Screening crystals that contain phosphorus by mean nearest-neighbour distance

Our target is a mean nearest-neighbour distance of 2.696 Å, with a tolerance of 0.040 Å, somewhere among 15 crystals that contain phosphorus. We calculate the candidates one by one with WC in SIESTA. For every candidate, the mean atomic mass is known beforehand and given below.

```
candidate	structure	mean atomic mass (u)
In6Sb4AsP	P3m1	106.82
K2Na2PCl	Pmn2_1	31.77
BP	zinc blende	20.89
Ga3AsP2	P3m1	57.67
Ga3As2P	Imm2	65.00
NbPO5	C2/c	29.12
In2PN	P3m1	68.66
Al2SbP	P4/mmm	51.67
Ga5InSb3P3	Cm	76.80
CaMnFeP2	I-4m2	42.56
AlGaAsP	Pmc2_1	50.65
B5Sb2P3	R3m	39.05
K2Ta2P3Cl3	Amm2	63.94
B6P	R-3m	13.69
GaInAsP	Pmm2	72.61
```

To choose the next candidate, the workflow relies on earlier results for crystals that contain phosphorus: in these, a higher mean atomic mass mostly comes with a larger mean nearest-neighbour distance.

1. First up is B5Sb2P3, with a result of 2.020 Å.
2. The target lies above this result, so the search continues with Ga5InSb3P3, which has a higher mean atomic mass of 76.80 u. It yields 2.480 Å.
3. Too low, so we choose a higher mean atomic mass. The next candidate is In6Sb4AsP (106.82 u), which gives 2.721 Å.

Since this matches 2.696 Å within the tolerance, the search ends with this crystal.